Searching single layers that contain phosphorus for a target ionisation energy

Among 12 single layers that contain phosphorus, we look for one with an ionisation energy of 5.372 eV, to within 0.040 eV. Candidates are calculated one after another with HSE06 in VASP. The structures used here come from an earlier relaxation with PBEsol.

Table: band gap for each candidate, taken from earlier calculations.

```
candidate  band gap (eV)
BP                 1.348
SiP                2.532
GeP                2.383
AlP                3.230
Si3As2P            2.204
Al4P3N             2.148
CrPS4              2.159
CdPO3              3.249
CdSnP2S6           2.586
CoPS4              2.165
Bi2PICl2           1.899
PbP                1.127
```

Among single layers that contain phosphorus, a larger band gap mostly goes with a higher ionisation energy, as earlier results show. The search uses this to pick candidates. Starting with AlP, the ionisation energy comes out as 5.849 eV. Too high, so we move to a smaller band gap. For CdSnP2S6, with 2.586 eV, the result is 6.041 eV. The rule of thumb fails for CdSnP2S6, whose result moved away from the target. The band gap is therefore not the only thing that counts. A smaller band gap should lower the result. Candidate Al4P3N (2.148 eV) gives 5.731 eV. This is too high, so the next candidate has a smaller band gap: Bi2PICl2, at 1.899 eV. It gives 5.556 eV. The result is too high. With a smaller band gap of 1.348 eV, BP is next and gives 5.399 eV. That meets the tolerance. The search ends here after five runs.